Using PBE in GPAW 26.7.0, we look for the pressure that gives CoWP (Pnma) a volume per atom of 12.117 Å³, within 0.020 Å³. For this question the available settings are 0, 3, 6 and 12 GPa, and the answer must be drawn from among them.

At 0 GPa, the starting point, the result is 12.249 Å³. The value so far is too high. Since pressure lowers the volume per atom, the next setting lies on the side that corrects this, and it is 6 GPa. It gives 11.995 Å³.

Drawing a straight line through the last two results, we expect the target at about 3.1 GPa. The closest setting we can use is 3 GPa. It gives 12.118 Å³. This is close enough to the target, and no further run is needed.

For reference, the runs are gathered below in the sequence in which they were performed.

| pressure (GPa) | volume per atom (Å³) |
|---|---|
| 0 | 12.249 |
| 6 | 11.995 |
| 3 | 12.118 |